The aim is to find, among 16 crystals that contain chlorine, a crystal with a band gap of 5.33 eV, to within 0.20 eV. Each candidate is calculated in turn with HSE06 in VASP 6.6.1. The crystal structures were relaxed beforehand with r2SCAN+D3(BJ). Below, I list the known mean atomic mass of every candidate.

```
candidate	mean atomic mass (u)
TiBr2Cl2 (C2)	56
CaMg2Cl6 (C2/m)	33
Na2CaH2Cl2 (P4/mmm)	23
TiBrCl3 (P1)	47
MgCl2 (R-3m)	32
CuBiTeCl2 (Cmcm)	94
BiSCl (Pnma)	92
ScCl3 (R-3)	38
TiBr3Cl (C2)	65
MgCl2 (Pmma)	32
Cs2CaH2Cl2 (P4/mmm)	54
YCl (R-3m)	62
BeCl2 (Ibam)	27
TiCl4 (C2/c)	38
VClO (Pmmn)	34
HgCl (I4/mmm)	118
```

I rely on a trend from earlier results for crystals that contain chlorine: those whose mean atomic mass is higher mostly have a band gap that is smaller.

My first run is for TiBr3Cl. The band gap is 2.74 eV.

Below the target, so the next candidate should have a lower mean atomic mass. MgCl2 (Pmma), at 32 u, gives 5.82 eV.

Above the target, so the next candidate should have a higher mean atomic mass. ScCl3, at 38 u, gives 5.20 eV.

This is the crystal I was looking for, so the search ends here.